# Search over shear strain between [001] and [110] for a target Fermi velocity in NiSi2 (fluorite)

Objective: a Fermi velocity of 6.759 ×10⁵ m/s ± 0.008 ×10⁵ m/s for NiSi2 (fluorite), reached by adjusting the shear strain between [001] and [110]. Method: PBE, run in FLEUR. The search is confined to 0, +0.75, +1.5 and +2.25 %, since runs are possible at these settings only.

The first run, at +1.5 %, gives 6.705 ×10⁵ m/s. This is too low, and the direction is not yet known. A second run at +0.75 % gives 6.761 ×10⁵ m/s. The search ends here, since the result is close enough to the target. Total: two runs.